For Mo2Se3S (P-6m2), we look for the biaxial strain in the (0001) plane that gives a band gap of 0.44 eV (within 0.01 eV). Calculations with PBE+D3(BJ) in VASP will tell us. The answer must come from the settings we can actually run. Those are -1.5, -0.75, 0, +0.75 and +1.5 %, and only those.

We start at 0 %. The result is 0.39 eV.

The result lies below the target. One run gives no direction, so we test +0.75 %. That gives 0.36 eV.

Draw a straight line through the last two runs. It reaches the target at about -1.25 %. The nearest available setting is -1.5 %. It gives 0.43 eV.

That is within the tolerance, so the search ends.